We looked for the pressure that brings the mean nearest-neighbour distance of TaNbAsP (Imm2) to 2.516 Å, with a tolerance of 0.002 Å, using MACE-MPA-0 in MACE 0.3.16. The calculations could be done at 0, 2.5, 5, 7.5 and 10 GPa only.

The run at 0 GPa comes out at 2.544 Å. Since pressure usually brings the atoms closer together and our value was too high, it made sense to try 2.5 GPa next. That run gave 2.534 Å. Drawing a straight line through the last two results puts the target near 7.0 GPa, so we ran the closest available setting, 7.5 GPa, and got 2.517 Å. That lies within the tolerance of the target, so no more runs are needed.